### Matching a required formation energy within crystals that contain cadmium

The search covers 10 crystals that contain cadmium. Formation energy is calculated successively with r2SCAN in VASP until a value within 0.0500 eV/atom of -0.4899 eV/atom is found.

Earlier calculations give the following volume per atom for each candidate.

```
candidate           volume per atom (Å³)
Ga2CdSnO6 (P-6m2)                 12.744
MgCdO2 (P3m1)                     14.064
CsLuCdS3 (Cmcm)                   28.278
CdPb4Te5 (C2/m)                   33.474
MgZn2CdO4 (Amm2)                  13.488
MgCd2O3 (Cm)                      14.816
Nb2Cd3Sb2P2 (Cmm2)                25.120
MgIn4CdTe8 (F-43m)                33.304
Cd4Te2SeS (P3m1)                  31.078
ZnCd3S4 (P3m1)                    23.982
```

Among crystals that contain cadmium, a larger volume per atom has mostly gone with a higher formation energy in earlier results, and the search uses this. First calculated: CsLuCdS3, with a formation energy of -1.6448 eV/atom. Too low. Next candidate with a larger volume per atom: CdPb4Te5 (33.474 Å³), result -0.4821 eV/atom. This crystal is the one that was looked for.